At which share of O replaced by S does the mean nearest-neighbour distance of Sr2CuO3 (Immm) come to 2.1367 Å, within 0.0200 Å? We answer this with vdW-DF-C09 calculations in SIESTA. Runs are available at 0, 33.3, 66.7 and 100 % and at no other setting.

At 33.3 %, the first calculation yields 2.1963 Å. The value lies above the target. With only one run, the direction is unclear, so a second run at 0 % follows and gives 2.1339 Å.

With this the search reaches 2.1367 Å within the tolerance and stops. Between the runs, the value would reach exactly 2.1367 Å at about 1.5 %.